Reaching a target volume per atom for SrMg2N2 (P-3m1) by adjusting the biaxial strain in the (0001) plane

Our task concerns SrMg2N2 (P-3m1). We look for the biaxial strain in the (0001) plane at which its volume per atom is 13.82 Å³, within 0.02 Å³. The calculations use LDA and run in VASP. Keep in mind that only a few settings are available. They are -0.8, 0, +0.8 and +1.6 %.

We begin at −0.8 %. The first run gives 13.66 Å³. The current value is too low. Here the physics helps, since stretching a crystal usually gives it more volume. The next setting is therefore +0.8 %. It gives 13.97 Å³. A linear estimate from the last two runs points to about +0.03 %. We cannot use that exact value. The closest setting is 0 %, and it gives 13.82 Å³. We have hit the target within the tolerance. The search is over.